This section searches 9 crystals of three elements for one with a band gap of 2.29 eV, within 0.08 eV, calculating one candidate at a time with rVV10 in VASP. Geometries come from an earlier relaxation with HSE06. Below, each candidate appears with its known mean atomic mass.

| candidate | structure | mean atomic mass (u) |
|---|---|---|
| MgNiO3 | R-3 | 26.20 |
| Ba2Cu2O3 | C2/m | 64.25 |
| MgCd5S6 | Cm | 64.89 |
| AlGa2N3 | P3m1 | 34.74 |
| Bi2SeO6 | Ccce | 65.88 |
| Pb2TeSe | Pmmm | 155.24 |
| Mg2CdS3 | Cc | 42.87 |
| Mg5CdS6 | Cm | 35.52 |
| Pb2TeSe | Pmmn | 155.24 |

Earlier results for crystals of three elements show that those with a higher mean atomic mass mostly have a smaller band gap. This guides the choice of candidates. The first candidate is Mg5CdS6, with a band gap of 2.73 eV. Since the result is too high, the next candidate has a higher mean atomic mass. Ba2Cu2O3, with 64.25 u, gives 1.69 eV. Linear estimate from the last two results: a mean atomic mass of about 47.67 u. Nearest among those left is Mg2CdS3 with 42.87 u. Its result is 2.34 eV. This is the crystal that was looked for, and the search ends here.